## Screening crystals with the Heusler structure by density

Target: a density of 11.536 g/cm³, give or take 0.300 g/cm³. Candidates: 11 crystals with the Heusler structure. Method: PBEsol in VASP 6.6.1, one crystal per run.

The mean atomic mass is known for all candidates. Here it is:

| candidate | mean atomic mass (u) |
|---|---|
| TiAgPd2 | 92.1 |
| CaCdAu2 | 136.6 |
| Co2RuSi | 61.8 |
| MgSc2Tl | 79.6 |
| LiLu2Pt | 138.0 |
| NaHg2Bi | 158.3 |
| Mg2AgSb | 69.6 |
| InCuAu2 | 143.1 |
| AlCu2Pt | 87.3 |
| TiInAu2 | 139.2 |
| MgZn2Ag | 65.7 |

Among crystals with the Heusler structure, a higher mean atomic mass has mostly gone with a higher density in earlier results, so the search uses that.

First candidate: TiInAu2. Its density comes out at 13.097 g/cm³. Too high. So next a crystal with a lower mean atomic mass: LiLu2Pt, whose mean atomic mass is 138.0 u. It gives 11.695 g/cm³. That settles it. This crystal is the one looked for.